## Matching a required elastic constant C13 within a set of crystals of space group I-42m

This entry documents a search among 9 crystals of space group I-42m for an elastic constant C13 of 57.6 GPa (tolerance 1.0 GPa), evaluating candidates individually with r2SCAN in VASP 6.6.1.

Earlier calculations give the following values of formation energy for the candidates.

```
candidate   formation energy (eV/atom)
NbCu3S4                          −0.67
In2CdSnAs4                       −0.30
TiCdCu2Se4                       −0.70
Ga2CdGeAs4                       −0.29
AlAgHg2Te4                       −0.31
Cu2HgCl4                         −0.63
ScGaAg2S4                        −0.94
In4GeBi2Te                       −0.15
Mg2AlCuS4                        −1.31
```

The choice of candidate is guided by earlier results for crystals of space group I-42m: where the formation energy is higher, the elastic constant C13 is mostly lower.

For Cu2HgCl4, the first crystal calculated, the elastic constant C13 is 16.6 GPa. Too low, so the search moves to a lower formation energy. Mg2AlCuS4, with −1.31 eV/atom, gives 60.9 GPa. To bring the result down, a crystal with a higher formation energy is chosen, namely ScGaAg2S4 at −0.94 eV/atom, and it yields 57.2 GPa. The result is close enough to 57.6 GPa, so this is the crystal that was looked for. The search took three runs.